# Which value of the biaxial strain in the (100) plane gives HfTi3O8 (Cm) the wanted band gap

We sought the biaxial strain in the (100) plane at which the band gap of HfTi3O8 (Cm) reaches 2.21 eV, within 0.01 eV. The band gap was calculated with LDA in Quantum ESPRESSO. The crystal structures had been relaxed beforehand with r2SCAN. Only -2, -1, 0, +1 and +2 % are available as settings for the runs.

A first calculation at -2 % yields 2.42 eV. Since the first run used an extreme setting and came out too high, the search could only continue in one direction. 0 % was next and gave 2.21 eV. This meets the target within the tolerance. The search required two runs.